## Ti3GeO8 (P312): tuning the mean nearest-neighbour distance through the strain along [0001] under uniaxial stress

We seek the strain along [0001] under uniaxial stress at which Ti3GeO8 (P312) has a mean nearest-neighbour distance of 1.7737 Å. A deviation of 0.0007 Å is accepted. The mean nearest-neighbour distance is calculated with PBEsol, using the unnamed plane-wave code. Runs are possible at -4.5, -3, -1.5 and 0 %, and at no other setting.

The first run, at 0 %, gives 1.7760 Å.

So far the result is too high. It is known that stretching a crystal usually moves its atoms apart. The search therefore moves to -1.5 %. The value there is 1.7725 Å. Neither -1.5 % nor 0 % gives a result within the tolerance, although the target of 1.7737 Å lies between them. No other setting lies in between. The closest result is 1.7725 Å, from -1.5 %. A straight line between the two points meets the target near -1.0 %.